Finding the wanted volume per atom among crystals of space group I4_1/amd

The task is to find, among 14 crystals of space group I4_1/amd, one whose volume per atom is 20.0 Å³, within 0.7 Å³. I calculate candidates one by one with PET-MAD-S 1.6 in UPET 0.3.1. For each candidate, the mean atomic mass is already known. The table gives it.

```
candidate  mean atomic mass (u)
In2S3                        65
Li2AgSn2                     72
GeO2                         35
MgZnI4                      100
CaGa2                        60
RuO2                         44
CaWO4                        48
BaGe2                        94
WPbO4                        76
ScCuSe2                      67
ZrHfC2                       73
NbBO4                        28
TiO2                         27
CuCl                         49
```

Earlier results for crystals of space group I4_1/amd show that those with a higher mean atomic mass mostly have a larger volume per atom, and I use that to guide the choice.

Li2AgSn2 goes first, at 20.9 Å³.

The value is too high. Next is ScCuSe2, with a lower mean atomic mass of 67 u, and it gives 20.1 Å³.

It falls within the tolerance, so this crystal is the one, found after two runs.